Which of 11 crystals of three elements has an effective hole mass of 0.26 mₑ, within 0.06 mₑ? We calculate the effective hole mass with LDA in CP2K 2026.2, one candidate at a time. Before these calculations, all structures were relaxed with a different method, r2SCAN. The band gap of each candidate is known from earlier calculations and is listed in the table below.

<table>
<tr><th>candidate</th><th>structure</th><th>band gap (eV)</th></tr>
<tr><td>AlHO2</td><td>Pa-3</td><td>5.5</td></tr>
<tr><td>AlB5N6</td><td>R3</td><td>5.2</td></tr>
<tr><td>ScInO3</td><td>R-3</td><td>3.1</td></tr>
<tr><td>Al4As3P</td><td>R3m</td><td>1.4</td></tr>
<tr><td>ZnCdSe2</td><td>P-4m2</td><td>0.5</td></tr>
<tr><td>Sc5GaN6</td><td>C2/m</td><td>0.4</td></tr>
<tr><td>Al2BP3</td><td>P3m1</td><td>0.9</td></tr>
<tr><td>ZnSnO3</td><td>R-3</td><td>1.3</td></tr>
<tr><td>Zr3TiSe8</td><td>Pmm2</td><td>0.3</td></tr>
<tr><td>Al5InP6</td><td>P3m1</td><td>1.3</td></tr>
<tr><td>Al2BN3</td><td>P6_3mc</td><td>4.4</td></tr>
</table>

Among crystals of three elements, a larger band gap has mostly gone with a larger effective hole mass in earlier results. This guides which candidate to try next.

1. The first candidate is ZnSnO3, and its effective hole mass comes out as 2.08 mₑ.
2. Because the last result is too high, the next choice is Zr3TiSe8, a crystal with a smaller band gap (0.3 eV). It gives 0.25 mₑ.

This crystal therefore meets the target of 0.26 mₑ, and the search is complete.